## Choice of isotropic strain for a target band gap in RbBr (rock salt)

Problem: at which isotropic strain does the band gap of RbBr (rock salt) reach 4.36 eV, within 0.02 eV? Calculations with PBEsol in the unnamed code answer this. Runs can be carried out at -3, -2.5, -2, -1.5, -1, -0.5, 0, +0.5, +1, +1.5, +2 and +2.5 % and at no other setting.

The first run, at 0 %, gives 4.22 eV. Too low. To find the direction, a second run follows at -1.5 %, with the result 4.33 eV. Fitting a straight line to the last two runs gives roughly -1.91 %. The closest setting is -2 %, where the value is 4.37 eV. This meets the target 4.36 eV within the tolerance. The search ends, having taken three runs.